# Screening crystals that contain chlorine for a given maximum zone-centre phonon frequency without LO shift

Which of the 14 crystals that contain chlorine has a maximum zone-centre phonon frequency without LO shift of 827.5 cm⁻¹, to within 20.0 cm⁻¹? Calculations with SevenNet-l3i5 in SevenNet answer this, taking one candidate at a time.

The bulk modulus of each candidate is known from earlier calculations and is listed below.

```
candidate	structure	bulk modulus (GPa)
CsKHCl	P4mm	16
In2Pd3PCl	R3m	64
K5Br4Cl	I4/mmm	14
Na2HCl	R-3m	23
Y4SbClO4	C2/m	71
In4PClO4	C2/m	67
KCuCl2	P4/mmm	27
Ni2NCl	P4_2	105
Y4AsClO4	C2/m	72
CdPtCl6	R-3	29
Sb4PClO4	C2/m	42
Cd4CCl4	I4/mmm	60
Rb6Br5Cl	C2/m	14
KHgCl3	cubic perovskite	27
```

Rule from earlier results, limited to crystals that contain chlorine: a higher bulk modulus mostly goes with a higher maximum zone-centre phonon frequency without LO shift. This rule guides the choice.

Run 1: KCuCl2, 262.2 cm⁻¹.

The result falls short of the target. The next candidate has a higher bulk modulus: Ni2NCl (105 GPa), giving 840.8 cm⁻¹.

This is the crystal sought. The search is complete after two runs.